The task is to pick from 14 crystals of space group R3m one whose elastic constant C13 is 88 GPa, to within 3 GPa. I run SevenNet-l3i5+D3(BJ) calculations in SevenNet 0.13.0 for one candidate after another. The table below shows the volume per atom for every candidate, taken from earlier calculations.

| candidate | volume per atom (Å³) |
|---|---|
| BiSbS3 | 24.0 |
| Ga3In2SbAs4 | 26.3 |
| Si4GeC5 | 10.6 |
| AlAsO3 | 11.3 |
| CSO | 21.0 |
| CeZrS2O2 | 19.2 |
| YSc5In2N8 | 12.0 |
| Cs2SI3Br3 | 38.4 |
| ZnHgSeS | 24.1 |
| Li2AlGaGe2 | 17.5 |
| Al2AsP | 21.4 |
| ZnGeN2 | 11.7 |
| BiSbTeSe2 | 28.8 |
| MgZnSe2 | 24.3 |

Among crystals of space group R3m, a larger volume per atom has mostly gone with a lower elastic constant C13 in earlier results, and this guides my choice.

1. I begin with CSO and get an elastic constant C13 of -3 GPa.
2. Too low. I move to a smaller volume per atom and choose Si4GeC5 (10.6 Å³), which gives 90 GPa.

This is the crystal I was looking for, found after two runs.